## Which of the films that contain nitrogen has the wanted ionisation energy

The question is which of 9 films that contain nitrogen has an ionisation energy of 5.4 eV, within 0.1 eV. I calculate the ionisation energy with PBEsol in VASP, one candidate at a time. Before these calculations, PBE serves to relax the crystal structures.

From earlier calculations, the candidates have the following values of band gap.

```
candidate       crystal structure    film  band gap (eV)
GeSnN2(010)                  Ima2   3.9 Å            0.9
SiGeN2O(010)                   Cc   8.5 Å            2.2
GaN(10-10)               wurtzite  13.9 Å            1.4
NbNO(110)                  I4_1md   7.0 Å            1.8
YSc2N3(010)                  Immm   4.7 Å            0.4
Sc2GaN3(10-10)              P-3m1   5.5 Å            2.0
AlN(11-20)               wurtzite   9.4 Å            2.9
Ga2PN(11-20)                 P3m1   7.1 Å            1.0
ScAlN2(11-20)                P3m1  10.0 Å            2.2
```

Earlier results for films that contain nitrogen show that those with a larger band gap mostly have a higher ionisation energy, and I use that to guide the choice. First comes NbNO(110). Its ionisation energy is 6.4 eV. Since the result lies above the target, I pick Ga2PN(11-20), whose band gap is smaller at 1.0 eV. It gives 5.4 eV. This lies within the tolerance, so the search ends with this crystal after two runs.